Which share of Ge replaced by C gives Si5Ge6Sn (Pm) the wanted bulk modulus

This search finds the share of Ge replaced by C that gives Si5Ge6Sn (Pm) a bulk modulus of 196 GPa, within 6 GPa. Each run is a PET-MAD-S 1.6 calculation in UPET. Calculations are available only at 0, 16.7, 50, 83.3 and 100 %.

The first run, at 0 %, gives 73 GPa. Starting from an end of the range gave a value that was too low. All remaining settings lie on one side, and 50 % is next. The result is 105 GPa. Still short of the target after a step in the right direction. Going on to 83.3 % gives 168 GPa. A straight line through the two latest results meets the target near 98 %, so the next run uses 100 % and gives 197 GPa. This matches the target within the tolerance. The search ends here, after four runs.

For reference, the full set of runs follows in chronological order.

| share replaced (%) | bulk modulus (GPa) |
|---|---|
| 0 | 73 |
| 50 | 105 |
| 83.3 | 168 |
| 100 | 197 |